The strain along [1-100] under uniaxial stress at which the uniaxial stress of Te (P3_221) attains -0.51 GPa, to within 0.05 GPa, is to be determined. For this purpose, calculations are carried out with PBEsol using VASP 6.6.1. The settings open to calculation are restricted to -1.6, -0.8, +0.8 and +1.6 %.

A value of 0.45 GPa results from the first run, at +1.6 %.

The value obtained so far is too high. Since more stretching needs more tensile stress, the next run is made at -0.8 %, which gives -0.26 GPa.

A straight line through the last two runs reaches the target at about -1.65 %. The nearest available setting is -1.6 %, which gives -0.53 GPa.

With this result the target of -0.51 GPa is reached within the tolerance, and the search is ended.